**Screening of crystals that contain sodium for a given band gap**

We sought the crystal among 8 crystals that contain sodium whose band gap is 4.67 eV, within 0.10 eV. The band gap was calculated for one candidate at a time with TASK in VASP 6.6.1. The crystal structures had been relaxed beforehand with a different method, PBEsol. Each candidate is listed below with its known mean atomic mass.

| candidate | structure | mean atomic mass (u) |
|---|---|---|
| CsNa2P | Heusler | 52.47 |
| CsNa2Bi | Heusler | 96.97 |
| NaNbS3 | Amm2 | 42.42 |
| KNa3H4S4 | P1 | 20.03 |
| CsNa2As | Heusler | 63.45 |
| NaGaS2 | I-42d | 39.21 |
| K3NaH4S4 | P1 | 22.71 |
| NaHS | Pmc2_1 | 18.69 |

In earlier results for crystals that contain sodium, crystals whose mean atomic mass is higher mostly have a smaller band gap. We rely on this trend when selecting candidates.

The first calculation, for NaNbS3, gave 0.00 eV. The value was too low. The next candidate, NaHS, has a lower mean atomic mass of 18.69 u, and it gave 5.56 eV. A linear estimate from the last two results places the target near a mean atomic mass of 22.49 u. The closest remaining candidate is K3NaH4S4 (22.71 u), which gave 5.62 eV. K3NaH4S4 did not follow the rule of thumb, since its result lay further from the target. The mean atomic mass is thus only a partial guide. To lower the result, the next candidate needed a higher mean atomic mass. NaGaS2, with 39.21 u, gave 4.62 eV. The search ended with NaGaS2, which gave 4.62 eV and met the target of 4.67 eV.